To find the pressure at which SiSnSbN (P3m1) has a density of states near the Fermi level of 0.156 states/eV per atom within 0.004 states/eV per atom, runs at several settings are calculated with LDA in GPAW 26.7.0. The calculations start from structures that had already been relaxed with rev-vdW-DF2. Calculations are available only at 0, 2, 4 and 6 GPa.

Starting at 0 GPa, the result is 0.131 states/eV per atom. The search began at the end of the range of settings, where the result came out too low. This leaves settings on one side only. With 4 GPa the calculation gives 0.177 states/eV per atom. The last two runs, joined by a straight line, point to about 2.2 GPa. The nearest setting on offer is 2 GPa. It gives 0.158 states/eV per atom. That is close enough to the target of 0.156 states/eV per atom, and the search stops here.